The aim is to find the biaxial strain in the (100) plane at which the density of Y2ScInN4 (C2/m) reaches 6.221 g/cm³, within 0.010 g/cm³. Calculations with LDA in CP2K 2026.2 are used. Runs can be made at -1, 0, +1 and +2 % and at no other settings.

Starting at 0 %, the result is 6.401 g/cm³. Because stretching a crystal usually lowers its density, a value that is too high points to the next setting, +2 %. It gives 6.224 g/cm³. The target of 6.221 g/cm³ is reached at +2 %, with 6.224 g/cm³, after two runs.